Runs with PBE in SIESTA search for the thickness of a film with (10-10) faces that brings the density of states near the Fermi level of AuSn (NiAs type) to 0.55 states/eV per atom, within 0.01 states/eV per atom. The available settings are 3.8, 7.6, 11.5 and 15.3 Å, and nothing in between can be run.

A first calculation at 15.3 Å returns 0.43 states/eV per atom. Run one took an extreme setting and fell short. Settings on one side are all that is left. Trying 11.5 Å gives 0.53 states/eV per atom.

The change helped but did not suffice. At 7.6 Å, further along, the value is 0.55 states/eV per atom. This lies within the tolerance. Done in three runs.